Among 8 films that contain arsenic, I search for an ionisation energy of 4.64 eV within 0.01 eV, using BLYP in SIESTA for one candidate after another. Before these calculations, the structures were relaxed with PBE.

For each candidate, the band gap is available from earlier calculations:

```
candidate          crystal structure                    film  band gap (eV)
As2Te3(100)                     C2/m                  13.9 Å           0.58
Ga5Sb2As2P(100)                 Imm2                   4.2 Å           1.34
Ga3SbAs2(100)                  I-4m2                   4.2 Å           0.99
Ga2InSb2As(11-20)               P3m1                   6.6 Å           0.46
In2AsP(110)                        –  8 Å, As at the surface           1.09
B4AsPN2(11-20)                   R3m                   5.9 Å           0.96
Al2Ga3AsP4(11-20)                R3m                   7.9 Å           1.41
Ga2InAsP2(100)                  Imm2                   6.1 Å           0.60
```

I chose candidates with this in mind: among films that contain arsenic, earlier results show that the ionisation energy is mostly higher where the band gap is larger.

Ga2InAsP2(100) comes first, and its ionisation energy is 4.77 eV. Since the value is above the target, I choose Ga2InSb2As(11-20), whose band gap is smaller at 0.46 eV. Its result is 4.40 eV. A linear estimate from the last two results points to a band gap near 0.55 eV. The closest remaining candidate is As2Te3(100), at 0.58 eV, which gives 4.42 eV. The search ends here with no match. Judging by what I have computed and by the rule I followed, the band gap should lie between 0.58 eV and 0.60 eV. Among the candidates I have not yet tried, none lies there. Of all the crystals I did compute, Ga2InAsP2(100) came closest, with 4.77 eV.